Among 11 silver-doped crystals, which one reaches a substitution energy of 3.730 eV, within 0.100 eV? Candidates are calculated one by one with r2SCAN in the unnamed code. The table below lists the distance to the site's neighbours of each candidate, as known from earlier calculations.

| candidate | crystal structure | defect | mean distance to neighbours (Å) |
|---|---|---|---|
| Cu3Ge | P6_3/mmc | Ag-doped, cell of 24 atoms | 2.678 |
| Cd3Cu2Sn3O8 | C2 | Ag-doped, cell of 32 atoms | 2.825 |
| Cu3Pd | Cu3Au type | Ag-doped, cell of 32 atoms | 2.620 |
| Pb2SeS | P4/mmm | Ag-doped, cell of 32 atoms | 2.970 |
| Na2Be2O3 | P2_1/c | Ag-doped, cell of 28 atoms | 2.335 |
| GaNiPdAs | Pmn2_1 | Ag-doped, cell of 32 atoms | 2.725 |
| CaPd5 | P6/mmm | Ag-doped, cell of 36 atoms | 2.710 |
| ZnO | rock salt | Ag-doped, cell of 32 atoms | 2.284 |
| MgCN2 | R-3m | Ag-doped, cell of 64 atoms | 2.362 |
| BeSe | zinc blende | Ag-doped, cell of 54 atoms | 2.502 |
| Cd3Hg3Te4Se2 | Cm | Ag-doped, cell of 24 atoms | 2.741 |

Going by earlier results for silver-doped crystals, those with a larger distance to the site's neighbours mostly have a lower substitution energy. This guides which one to try.

For Ag-doped Cu3Pd, the first candidate, the calculation gives 0.648 eV. Too low. Moving to a smaller distance to the site's neighbours, the next candidate is Ag-doped ZnO at 2.284 Å, giving 3.711 eV. Close enough: this is the crystal that was wanted.